## Target minimum optical phonon frequency in crystals with the antifluorite structure

Goal: find one of 9 crystals with the antifluorite structure with a minimum optical phonon frequency of 151.6 cm⁻¹, within 5.0 cm⁻¹. Candidates are calculated one by one with vdW-DF-C09 in SIESTA.

Candidates and their known mean atomic mass:

\begin{tabular}{lr}
\hline
candidate & mean atomic mass (u) \\
\hline
Li2Te & 47.16 \\
Hf2Ni & 138.56 \\
Cd2Si & 84.30 \\
Li2Sn & 44.20 \\
Li2Se & 30.95 \\
Ti2Ni & 51.48 \\
Mg2Sn & 55.77 \\
Fe2Ni & 56.79 \\
Mg2Si & 25.56 \\
\hline
\end{tabular}

Earlier results for crystals with the antifluorite structure show that those with a higher mean atomic mass mostly have a lower minimum optical phonon frequency. This guides the choice.

First we calculate Ti2Ni. The minimum optical phonon frequency is 233.0 cm⁻¹. Too high. We pick a candidate with a higher mean atomic mass, Cd2Si (84.30 u). The result is 115.5 cm⁻¹. Below the target, so we move to a lower mean atomic mass. Fe2Ni has 56.79 u and gives 153.8 cm⁻¹. This crystal meets the target of 151.6 cm⁻¹. The search ends here.